Here we look for a crystal among 11 crystals that contain germanium with a minimum direct gap of 3.495 eV, within 0.200 eV, calculating the minimum direct gap with TM in VASP candidate by candidate.

Here are the candidates together with their volume per atom, as found in earlier calculations.

```
candidate,structure,volume per atom (Å³)
ZnGeSb2,I-42d,27.85
GeO2,Pbcn,9.27
La2MgGeO6,R-3,11.72
ZrGeO3,cubic perovskite,13.89
ZnGeAs2,I-42d,22.22
In2Ge2O7,C2/m,13.09
SiGe3,P3m1,21.54
CaGeO3,R-3,11.74
Si3GeO8,Cmmm,8.25
GeS2,I-42d,22.86
GeSiO3,cubic perovskite,9.16
```

In earlier results for crystals that contain germanium, the ones with a larger volume per atom mostly had a smaller minimum direct gap. This serves as a guide for the search.

The first crystal calculated is ZnGeAs2. Its minimum direct gap is 0.562 eV. Too low. Moving to a smaller volume per atom, the next choice is GeSiO3 (9.16 Å³), which yields 2.401 eV. That is below the target. Next comes Si3GeO8, with a smaller volume per atom of 8.25 Å³, and it gives 4.125 eV. Here the search comes to an end. Going by the rule that guided it and the results in hand, the crystal being sought would have a volume per atom between 8.25 Å³ and 9.16 Å³. None of the candidates still untried falls there. For reference, the closest result was 4.125 eV, obtained for Si3GeO8.